Among 12 crystals of space group P2_1, which one has a band gap close to 3.284 eV? We accept anything within 0.200 eV. Each run is an r2SCAN calculation in VASP 6.6.1. The atoms were not relaxed in these runs. That step had been done before, with PBE. Each candidate comes with a known mean atomic mass. The table shows these values.

```
candidate  mean atomic mass (u)
TiGeO4                    30.75
InNiCuSb                  89.70
HfWO4                     71.05
NiPtSiGe                  88.62
NaBiP2Se6                 76.77
CsBiP2Se6                 87.77
CsSbH2O4                  40.09
PdPtSiGe                 100.55
AlPO4                     20.33
Ir2SiGe                  121.29
KBiP2Se6                  78.39
RbBiP2Se6                 83.02
```

For crystals of space group P2_1, a higher mean atomic mass mostly goes with a smaller band gap. That is what earlier results show. So it guides which candidate we pick. We start with KBiP2Se6. The result is 2.076 eV. That is too low. So we want a crystal whose mean atomic mass is lower. We take HfWO4, with a mean atomic mass of 71.05 u. It gives 0.000 eV. That is a step back. HfWO4 moved away from the target, against the trend. So the mean atomic mass alone does not decide it. We fell short. So we pick AlPO4, which has a lower mean atomic mass of 20.33 u. The result is 6.048 eV. The last two results define a straight line. That line reaches the target near a mean atomic mass of 43.51 u. So we take CsSbH2O4, at 40.09 u, and get 3.235 eV. This is close enough to 3.284 eV. So this crystal is the one we wanted.